For CdTe (rock salt), we look for the strain along [001] under uniaxial stress that brings the volume per atom to 28.068 Å³, allowing a tolerance of 0.020 Å³. Each run is a calculation with r2SCAN in GPAW 26.7.0. We should keep in mind that runs can only be made at the following settings: -0.8, 0, +0.8 and +1.6 %.

The first calculation is done at 0 %. It gives 27.947 Å³. The value so far is too low. Since stretching a crystal usually gives it more volume, the next setting should lie on the side this indicates, and so we take +1.6 %, which gives 28.161 Å³. From a linear estimate based on the last two runs, the target should lie near +0.90 %. The run at +0.8 %, as close as the settings allow, gives 28.054 Å³. That lies within the tolerance of the target, so the search ends here.